Finding the biaxial strain in the (001) plane that gives NbCoSn (half-Heusler) its target density

We want the biaxial strain in the (001) plane at which the density of NbCoSn (half-Heusler) comes to 8.60 g/cm³, give or take 0.02 g/cm³, and we are finding it with PET-OMat-S+D3(BJ) in UPET. For now, the set of settings we can run is limited to -1.5, -0.75, 0, +0.75 and +1.5 %.

At -0.75 %, the starting point, the result is 8.78 g/cm³.
So far the result is too high. Since stretching a crystal usually lowers its density, we moved to 0 % next, and that gave 8.69 g/cm³.
Drawing a straight line through the last two results puts the target near +0.75 %. We ran the closest available setting, +0.75 %, and got 8.60 g/cm³.
That result falls inside the tolerance, which completes the search.

The runs above are summed up in the table that follows, in the order we ran them.

```
strain (%)  density (g/cm³)
-0.75                  8.78
0                      8.69
0.75                   8.60
```